The task is to find the biaxial strain in the (0001) plane that brings the density of MnTe (NiAs type) to 7.165 g/cm³, within 0.007 g/cm³, with PBEsol calculations in GPAW 26.7.0. Runs could be performed at -1.5, -1, -0.5 and 0 % and at no other settings.

The search starts at -0.5 %, which gives 7.212 g/cm³. The value so far is too high. Since stretching a crystal usually lowers its density, the next setting is 0 %, which gives 7.167 g/cm³. This falls within the tolerance, which concludes the search.